Calculations with revPBE+D3(BJ) in CP2K are carried out on 10 crystals that contain gallium, one at a time, to find one with an effective hole mass of 0.882 mₑ, within 0.030 mₑ. Prior to these calculations, all structures were relaxed with PBEsol. For all candidates, the band gap has already been calculated. The values are collected below.

\begin{tabular}{lr}
\hline
candidate & band gap (eV) \\
\hline
Al2Ga2InAs5 (I-4m2) & 0.73 \\
Al4GaAs4P (R3m) & 1.36 \\
GaInN2 (Cm) & 0.57 \\
AlGaIn2S6 (P-6m2) & 0.38 \\
AlGa2In2P5 (R3m) & 1.00 \\
GaCu2BTe4 (I-4) & 0.80 \\
La2AlGaO6 (I4/m) & 3.46 \\
Al3GaInAs5 (Imm2) & 1.03 \\
Al3GaInSb5 (Imm2) & 0.69 \\
Al3GaInP5 (Imm2) & 1.51 \\
\hline
\end{tabular}

In earlier results for crystals that contain gallium, those with a larger band gap have mostly shown a larger effective hole mass. The search makes use of this relation when selecting candidates.

For AlGa2In2P5, the first crystal considered, the calculation gives 0.225 mₑ. The value lies below the target. The search therefore moves to Al3GaInP5, whose band gap of 1.51 eV is larger, and obtains 0.321 mₑ. As the result is too low, a candidate with a larger band gap is taken next. For La2AlGaO6 (3.46 eV), the calculation gives 1.218 mₑ. No candidate remains to be evaluated within the expected interval. The results obtained and the selection rule place the band gap of the wanted crystal between 1.51 eV and 3.46 eV, and no untried candidate lies there. The nearest value found was 1.218 mₑ, for La2AlGaO6.